The biaxial strain in the (001) plane required for a given density of TiCd (P4/nmm)

The question considered here is at which biaxial strain in the (001) plane the density of TiCd (P4/nmm) reaches 7.196 g/cm³, to within 0.007 g/cm³. It is answered by calculations with vdW-DF-C09 in SIESTA. The available settings are restricted to 0, +1, +2 and +3 %, and no intermediate values can be computed.

The search begins at 0 %, where the value obtained is 7.332 g/cm³.

At this stage the result is too high. It is known that stretching a crystal usually lowers its density, and the search therefore moves to +1 %, where the value is 7.260 g/cm³.

According to a straight line through the last two points, the target lies at about +1.9 %. Of the available settings, +2 % is nearest. It yields 7.212 g/cm³.

Since the last result approached the target without reaching it, the setting is moved further on, to +3 %, yielding 7.175 g/cm³.

Between the adjacent settings +2 % and +3 % the result passes the target of 7.196 g/cm³, yet neither falls within the tolerance. Interpolating linearly gives about +2.4 % as the point where the target would be reached. Of the two, +2 % comes closest, at 7.212 g/cm³.

A complete list of the runs, arranged in the order in which they were made, is given below.

```
strain (%)	density (g/cm³)
0	7.332
1	7.260
2	7.212
3	7.175
```